Question: which of the 8 crystals of space group R3m has a minimum direct gap of 1.2 eV, within 0.1 eV? I calculate the minimum direct gap with revTPSS in VASP, one candidate at a time.

The mean atomic mass is already known for every candidate:

| candidate | mean atomic mass (u) |
|---|---|
| GaAlAs2 | 62 |
| Si11Ge3 | 38 |
| GaAlSb2 | 85 |
| HgPb4Te4Se | 162 |
| AlBP2 | 25 |
| AlInP2 | 51 |
| CdPbSeS | 108 |
| Sc3AlInN5 | 35 |

For crystals of space group R3m, earlier results suggest that the minimum direct gap is mostly smaller where the mean atomic mass is higher. I pick candidates on that basis.

Run 1 is CdPbSeS, giving 1.0 eV.

Since the value is too low, I pick GaAlAs2, whose mean atomic mass is lower at 62 u. Result: 1.2 eV.

It matches 1.2 eV within the tolerance, so this is the crystal I wanted.